# A search for a target mean nearest-neighbour distance of AlNi (CsCl type) by adjusting the share of Ni replaced by Co

The question here is which share of Ni replaced by Co brings the mean nearest-neighbour distance of AlNi (CsCl type) to 2.4729 Å within 0.0010 Å. It is answered with SevenNet-0 calculations in SevenNet. The choice is limited to 0, 25, 50, 75 and 100 %, because runs were possible only at these settings.

We start at 75 %, which gives 2.4804 Å. Because the value is too high and one run gives no direction, a second calculation is done at 25 %. The result is 2.4937 Å.

Because the last step went the wrong way, the next run is at 100 % instead. The result is 2.4725 Å. This is within the tolerance, so the search ended after three runs.